For LaAs (rock salt), the strain along [111] under uniaxial stress is varied until the calculated volume per atom equals 28.349 Å³ within 0.008 Å³. All runs use revPBE+D3(BJ) in CP2K. Calculations are available only at the settings -0.5, 0, +0.5 and +1 %.

A first calculation at 0 % gives a value of 28.400 Å³. The value so far is too high. Since stretching a crystal usually gives it more volume, the next run used -0.5 %, which gave 28.349 Å³. That result is within the tolerance, and the search is complete after two runs.